The question was at which share of N replaced by P the lattice parameter a of ZrN (NiAs type) would reach 3.22 Å, within 0.01 Å, and we answered it with r2SCAN calculations in VASP 6.6.1. Only the settings 0, 5.56, 12.5 and 25 % are admissible for the calculations.

At 12.5 %, the starting point, the calculation gave 3.26 Å.

The value so far was too high. One point could not tell us the direction, so a second run at 5.56 % was needed, and it gave 3.22 Å.

That was within the tolerance, so we stopped there.